## Finding a wanted ionisation energy among films that contain gallium

Among 13 films that contain gallium, we look for an ionisation energy of 5.46 eV, with a tolerance of 0.03 eV. The ionisation energy is calculated with PBEsol+D3(BJ) in GPAW, one crystal after another. The structures used here come from an earlier relaxation with PBE.

The table below lists the band gap of each candidate, taken from earlier calculations.

```
candidate          crystal structure    film  band gap (eV)
Ga3As2N(100)                    Imm2   7.6 Å          1.170
Al4GaP5(100)                     I-4  13.1 Å          0.837
Al2Ga3As3P2(100)                Imm2   6.0 Å          0.373
GaP(11-20)                  wurtzite   9.7 Å          1.588
Ga2InSb2As(11-20)               P3m1   8.8 Å          0.740
Al5GaAs4P2(010)                   Cm  18.0 Å          0.915
Ga2O3(0001)                     R-3c   4.5 Å          2.235
Al3Ga2As3P2(100)                Imm2   8.0 Å          1.167
GaInSb2(11-20)                  P3m1   9.1 Å          0.926
Ga3BiAs2(100)                  I-4m2   4.2 Å          0.622
GaInP2(100)                   Pmn2_1   6.1 Å          1.144
AlGa2As3(100)                   Imm2   6.1 Å          0.329
GaInN2(010)                   Pmc2_1  17.7 Å          0.418
```

In earlier results for films that contain gallium, a larger band gap usually came with a higher ionisation energy. The search makes use of this. We start with GaInN2(010), which gives 5.21 eV. Too low, so we pick a larger band gap. For Ga3BiAs2(100), with 0.622 eV, we get 4.33 eV. With Ga3BiAs2(100), we moved away from the target, which the rule of thumb did not predict. The band gap alone does not decide the outcome. The search continues. We need a higher value, so we choose Ga2O3(0001) with its larger band gap of 2.235 eV. It gives 6.34 eV. From the last two results, a linear estimate suggests a band gap of about 1.529 eV. We take GaP(11-20), the nearest remaining crystal at 1.588 eV, and get 5.46 eV. The search ends here, since this crystal is the one sought.